Among 12 crystals of space group Immm, we look for one with a bulk modulus of 62 GPa, to within 6 GPa. Candidates are calculated one after another with PET-MAD-S 1.6 in UPET. Previous calculations supply the mean nearest-neighbour distance for all candidates. They are collected in the following table.

```
candidate,mean nearest-neighbour distance (Å)
Ti4VN5,2.10
ZrHfB4,2.05
AlMo3,2.65
Sc2AlN3,2.11
Cs3BrCl2,3.50
Zr2HfCN2,2.28
Sc2GaN3,2.16
Sc3In2N5,2.25
YSc2N3,2.26
Sc2InN3,2.24
GaSb,2.84
InAs,2.84
```

Earlier results for crystals of space group Immm show that those with a larger mean nearest-neighbour distance mostly have a lower bulk modulus. This guides the choice of the next candidate.

1. We start with Ti4VN5 and obtain 265 GPa.
2. Too high, so we move to a larger mean nearest-neighbour distance. For Cs3BrCl2, with 3.50 Å, the result is 13 GPa.
3. This is too low, so the next candidate has a smaller mean nearest-neighbour distance: InAs, at 2.84 Å. It gives 62 GPa.

Its value matches the target of 62 GPa within the tolerance, so this is the crystal we were looking for.